The problem is to find the pressure at which the volume per atom of GaInN2 (P4/mmm) reaches 11.05 Å³, within 0.05 Å³. Calculations with PBEsol in CP2K 2026.2 are used to answer it. The admissible settings for a run are 0, 5, 10 and 20 GPa. No other values can be treated.

At 0 GPa, the initial run gives 11.42 Å³. Because pressure lowers the volume per atom, a result that is too high tells us on which side of the current setting to look. The next run uses 5 GPa and yields 11.14 Å³. We have moved the right way but have not yet gone far enough. A run at 20 GPa gives 10.47 Å³. The target lies between the results at 5 GPa and 20 GPa. We therefore try 10 GPa, which lies between them, and obtain 10.89 Å³. No available setting meets the target of 11.05 Å³. It lies between the results for the neighbouring settings 5 GPa and 10 GPa, but both fall outside the tolerance. The nearest result is that for 5 GPa, namely 11.14 Å³, and linear interpolation places the target at about 6.8 GPa.